For Al2Ga3P5 (Cm), I want to know at which share of P replaced by As the lattice parameter c equals 9.70 Å to within 0.02 Å. I run GPAW with PBE+D3(BJ) at a series of settings to find out. For this question I am limited to the settings 0, 40, 60, 80 and 100 %, and I cannot place runs between them.

My first calculation was at 100 %. The result is 9.85 Å.

Since the first value, taken at one end of the available settings, was too high, the remaining candidates all lie on a single side. Next comes 60 %, and it gives 9.70 Å. With that, the target of 9.70 Å is met within the tolerance, after two runs in total.